In this example, the strain along [001] under uniaxial stress is sought at which the density of In2Ge2O7 (C2/m) reaches 5.605 g/cm³, within 0.004 g/cm³. The question is answered by calculations with PBEsol in the unnamed code. Calculations can be run only at the following settings: -2.4, -1.2, 0, +1.2 and +2.4 %.

First, the calculation is run at 0 %, giving 5.649 g/cm³. The result obtained so far is too high. This can be corrected by using the fact that stretching a crystal usually lowers its density. On that basis +1.2 % is chosen, giving 5.628 g/cm³.

A straight line through the last two runs reaches the target at about +2.5 %. The nearest setting available is +2.4 %, where 5.606 g/cm³ is obtained. This meets the target: at +2.4 %, a value of 5.606 g/cm³ is obtained.

A complete list of the runs, in the order in which they were made, is given below.

| strain (%) | density (g/cm³) |
|---|---|
| 0 | 5.649 |
| 1.2 | 5.628 |
| 2.4 | 5.606 |